**Finding a crystal with a chosen band gap among crystals that contain silicon**

We look for a band gap of 2.53 eV, within 0.06 eV, among 14 crystals that contain silicon. The candidates are calculated one after the other with PBE0, run in PySCF. A different method, PBEsol, was used to relax the structures first.

The table below gives the mean atomic mass of each candidate, which is known in advance.

| candidate | structure | mean atomic mass (u) |
|---|---|---|
| ZrSiC2 | P6_3mc | 36 |
| SiGe | Imm2 | 50 |
| SnSiO4 | Cmmm | 35 |
| HfSiC2 | P6_3mc | 58 |
| Si3Ge5 | P-43m | 56 |
| SiGe | R3m | 50 |
| Si3GeC4 | Pmm2 | 26 |
| Si3SnC4 | P3m1 | 31 |
| TiSiC2 | P6_3mc | 25 |
| Si3C5 | P-43m | 18 |
| SiGe | I-4m2 | 50 |
| Si3SnC4 | Pmm2 | 31 |
| Si3Ge | P-4m2 | 39 |
| SiGe | P6_3mc | 50 |

For crystals that contain silicon, earlier results suggest a pattern. Where the mean atomic mass is higher, the band gap is mostly smaller. We let this guide the search.

The search opens with SiGe (I-4m2), whose band gap turns out to be 1.76 eV. The value is below the target. We therefore choose Si3Ge, which has a lower mean atomic mass of 39 u, and obtain 1.64 eV. The result for Si3Ge moved away from the target, against the rule of thumb. So the mean atomic mass is not all that matters. The search goes on. We are below the target, so the next crystal should have a lower mean atomic mass. TiSiC2 fits, with 25 u, and gives 2.57 eV. That is close enough to 2.53 eV, and the search ends with this crystal.